Candidate search for a specified shear modulus among crystals of four elements

Among 8 crystals of four elements, a crystal with a shear modulus of 114.8 GPa, within 3.0 GPa, was sought. Candidates were calculated one after another using SevenNet-l3i5 in SevenNet 0.13.0. The following values of volume per atom, one per candidate, came from earlier calculations.

| candidate | volume per atom (Å³) |
|---|---|
| TiCoAuMo (P4mm) | 15.1 |
| GaBAsN (P3m1) | 13.1 |
| BaPbSO5 (Cm) | 17.8 |
| YSc6GaN8 (Pm) | 11.8 |
| TaWMo2P4 (Pmm2) | 14.9 |
| BaCoNiAs2 (I-4m2) | 20.3 |
| Sr2AlBiO6 (P4/mmm) | 13.5 |
| MgZnCdO3 (P1) | 13.8 |

The choice was guided by earlier results for crystals of four elements: in most of them, a larger volume per atom came with a lower shear modulus.

The first calculation, for BaCoNiAs2, gave 19.8 GPa.

The result was below the target, so the next candidate had a smaller volume per atom. This was Sr2AlBiO6 (13.5 Å³), which gave 84.2 GPa.

Since the last result fell short of the target, YSc6GaN8 was tried next, as its volume per atom of 11.8 Å³ was smaller. It gave 115.0 GPa.

This crystal met the tolerance, and the search ended with it. In total, three runs were made.